## Search over thickness of a film with (10-10) faces for a target surface energy in NbSiC2 (P6_3mc)

This section follows a search for the thickness of a film with (10-10) faces that brings the surface energy of NbSiC2 (P6_3mc) to 1.889 J/m², with a tolerance of 0.009 J/m², based on LDA runs in the unnamed plane-wave code. Runs are available at 5.5, 8.2, 11 and 13.7 Å and at no other settings, which means the setting in question can only be one of these.

The first run, at 13.7 Å, gives 1.700 J/m². The first run sat at one end of the available settings, and its value came out too low. That left settings on one side only, so the search moved to 11 Å, which gave 1.724 J/m². The change went the right way but fell short, and a run further along, at 8.2 Å, yields 1.798 J/m². The result moved toward the target without reaching it, so the search goes on to 5.5 Å, where the value is 1.887 J/m². Since the value is within the tolerance, the search ends at this run, having used four runs in total.